Target mean nearest-neighbour distance of Pd8Mo (I4/mmm): search over biaxial strain in the (001) plane

Calculations with PBEsol in the unnamed plane-wave code were used to determine the biaxial strain in the (001) plane at which the mean nearest-neighbour distance of Pd8Mo (I4/mmm) reaches 2.6496 Å, within 0.0030 Å. No settings other than -1.5, -0.75, 0, +0.75 and +1.5 % were considered in the calculations.

The search is started at 0 %, where 2.6856 Å is obtained. The next run used −0.75 %, which gave 2.6671 Å. This setting was chosen on the side indicated by physics, since stretching a crystal usually moves its atoms apart and the preceding value was too high. The last two runs, joined by a straight line, place the target at about −1.46 %. At −1.5 %, the nearest setting available, 2.6486 Å is obtained. The target 2.6496 Å is thereby reached within the tolerance, and no further runs were made.

The following table lists every run described above, in the order of execution.

\begin{tabular}{lr}
\hline
strain (\%) & mean nearest-neighbour distance (Å) \\
\hline
0 & 2.6856 \\
-0.75 & 2.6671 \\
-1.5 & 2.6486 \\
\hline
\end{tabular}